Matching a target density within a set of crystals of space group P-6m2 that contain sulfur

In this exercise, we search 13 crystals of space group P-6m2 that contain sulfur for one with a density of 6.7 g/cm³, to within 0.1 g/cm³. Each candidate is calculated separately with LDA in SIESTA 5.4.2. We already know the mean atomic mass of all candidates. They are listed below.

| candidate | mean atomic mass (u) |
|---|---|
| NbReS4 | 67.89 |
| GaTlS2 | 84.56 |
| WSeS | 98.29 |
| TaReS4 | 82.57 |
| Mo2Se3S | 76.81 |
| NbWMo2S8 | 60.43 |
| NbMo3S8 | 53.10 |
| GaAuS2 | 82.70 |
| ReWS4 | 83.05 |
| Ta2NbMoS8 | 67.27 |
| TaMoS4 | 67.52 |
| Mo3SnS8 | 55.25 |
| TaWSe2S2 | 97.81 |

Earlier results for crystals of space group P-6m2 that contain sulfur show that those with a higher mean atomic mass mostly have a higher density. We use this to guide the choice.

1. For WSeS, our first candidate, the calculation gives 8.9 g/cm³.
2. We need a lower result, which points to a lower mean atomic mass. Mo2Se3S, with 76.81 u, gives 6.7 g/cm³.

This is within the tolerance, so this crystal is the one we were looking for.